Finding the share of As replaced by P that gives Al2SbAs (R3m) a target density

For Al2SbAs (R3m) we ask which share of As replaced by P gives a density of 3.482 g/cm³ within 0.030 g/cm³. The answer comes from a series of PBEsol calculations carried out in VASP. We can only run the calculation at the following settings: 0, 33.3, 66.7 and 100 %.

The starting run at 33.3 % comes out at 3.834 g/cm³. The value is above the target, but one run does not show the direction. So we try 100 %, which gives 3.485 g/cm³. With this, we are within the tolerance of the target, and no further runs are needed.